Searching among crystals that contain tin for a target mean nearest-neighbour distance

Using MACE-MPA-0 in MACE, we compute the mean nearest-neighbour distance of 11 crystals that contain tin one by one until a candidate reaches 2.2500 Å within 0.0300 Å.

For every candidate, the mean atomic mass is already known and appears in the table below.

| candidate | mean atomic mass (u) |
|---|---|
| BaSn3Pb2O9 (P4/mmm) | 70 |
| Ge3Sn2Te4Se (R3m) | 104 |
| K2HgSnBr6 (P4/mmm) | 88 |
| Ca2TiSnO6 (P4/mmm) | 34 |
| BaZrHfSnO6 (R3m) | 62 |
| Si2SnPbO8 (Pm) | 43 |
| SnPb2S3 (P-3m1) | 105 |
| BaNa2SnO4 (C2/m) | 46 |
| In3Cu3Sn2 (Pmm2) | 97 |
| Ge4SnSe5 (I4/mmm) | 80 |
| ZrSnO4 (Pmma) | 46 |

The choice follows a trend from earlier results: among crystals that contain tin, a higher mean atomic mass mostly comes with a larger mean nearest-neighbour distance. We start with K2HgSnBr6 and obtain a mean nearest-neighbour distance of 3.0600 Å. The value exceeds the target. We therefore choose Ca2TiSnO6, whose mean atomic mass is lower at 34 u, and obtain 2.1146 Å. A linear estimate from the last two results places the target near a mean atomic mass of 42 u. The nearest remaining candidate, Si2SnPbO8 with 43 u, yields 1.8907 Å. The result for Si2SnPbO8 moves away from the target, against the rule of thumb, so the mean atomic mass is not all that counts. We continue the search. A higher mean atomic mass should raise the result, so we calculate BaZrHfSnO6, with 62 u, and find 2.1698 Å. A straight line through the last two results puts the target at a mean atomic mass of about 67 u. Of the remaining candidates, BaSn3Pb2O9 comes closest (70 u) and gives 2.2367 Å. The crystal thus meets the target of 2.2500 Å, and no further candidate is needed.